Which pressure brings the volume per atom of TiMoCN (R3m) to 9.562 Å³, within 0.010 Å³, can be answered with LDA calculations in VASP, and that is what was done here. The calculations can only be done at 0, 3, 6 and 9 GPa, not at values in between.

The first run, at 0 GPa, gives 9.642 Å³. Because pressure lowers the volume per atom, a result that is too high points toward 3 GPa. Running that setting gives 9.557 Å³.

That is within the tolerance of the target, so the search stops here. Between the runs, an interpolation puts the exact value of 9.562 Å³ at roughly 2.82 GPa.